**Selecting from crystals that contain gallium by effective hole mass**

Search over 15 crystals that contain gallium for an effective hole mass of 0.46 mₑ, within 0.02 mₑ. One LDA calculation per candidate, run in CP2K. All geometries come from a prior relaxation with PBE.

Each candidate's band gap is already known from earlier calculations, as listed below.

| candidate | band gap (eV) |
|---|---|
| Sc4AlGaN6 (C2) | 0.662 |
| Ga3InN4 (R3m) | 0.455 |
| AlGa2In3N6 (Cm) | 0.552 |
| GaAlN2 (Pmn2_1) | 2.746 |
| YSc2GaN4 (I4/mmm) | 0.447 |
| Al5GaN6 (Cm) | 3.615 |
| Ga5AsP4 (Imm2) | 0.952 |
| Al4GaBN6 (Cm) | 3.807 |
| Al4GaIn2P7 (Imm2) | 1.271 |
| AlGaBP3 (P3m1) | 0.694 |
| AlGa5N6 (P31m) | 2.050 |
| Ga3InN4 (Cm) | 0.819 |
| ScAlGa6O12 (P1) | 2.306 |
| Ga6AsN5 (P31m) | 0.737 |
| Al2GaBN4 (P3m1) | 3.461 |

The choice of candidates follows a trend seen earlier for crystals that contain gallium. Those with a larger band gap mostly have a larger effective hole mass.

The search starts at YSc2GaN4, which gives an effective hole mass of 0.40 mₑ.

The result is too low. Moving to a larger band gap, AlGa2In3N6 at 0.552 eV gives 0.27 mₑ.

The result for AlGa2In3N6 moved away from the target, against the rule of thumb. Band gap is not all that counts. The search continues. To bring the value up, Ga6AsN5 is chosen for its larger band gap (0.737 eV). Result: 0.28 mₑ.

Below target. Next is Ga5AsP4, with a larger band gap of 0.952 eV: 0.15 mₑ.

Ga5AsP4 does not follow the trend in band gap and moves away from the target. Proceeding with the remaining candidates. To bring the value up, AlGa5N6 is chosen for its larger band gap (2.050 eV). Result: 0.45 mₑ.

This crystal meets the target within the tolerance. The search stops here.